### Adjusting the biaxial strain in the (100) plane to reach a set volume per atom in Na3V6N11 (P4bm)

Using PET-MAD-S 1.6 in UPET, we determined the biaxial strain in the (100) plane required for the volume per atom of Na3V6N11 (P4bm) to equal 14.8 Å³ within 0.1 Å³. Runs are available at 0, +1.2, +2.4 and +3.6 % and at no other settings.

The first run was performed at 0 % and gave 14.2 Å³. The current result was too low, and given that stretching a crystal usually gives it more volume, the appropriate next setting was +1.2 %. This run returned 14.4 Å³.

From a linear estimate through the last two runs, the target should be reached at roughly +3.6 %. At +3.6 %, the closest accessible setting, the value was 14.8 Å³. With this value inside the tolerance, the search was concluded.